**The biaxial strain in the (100) plane that gives Li4HN (I4_1/a) a chosen strain normal to the plane**

For Li4HN (I4_1/a), the strain normal to the plane depends on biaxial strain in the (100) plane. The aim is a value of 2.1 %, within 0.2 %. The calculations are done with PBEsol in the unnamed plane-wave code. The settings at which a calculation may be performed are restricted to -2, -1, +1 and +2 %.

At −2 %, the first run yields 2.4 %. So far the result was too high. It is known that a crystal that is stretched in a plane usually gets thinner across it. That pointed to −1 % as the next setting. The run gave 1.6 %. Between −2 % and −1 % there is no other setting. The target, 2.1 %, falls between their results. Neither is close enough. The best result is 2.4 %, from −2 %. Interpolating linearly gives an estimate of about −1.6 %.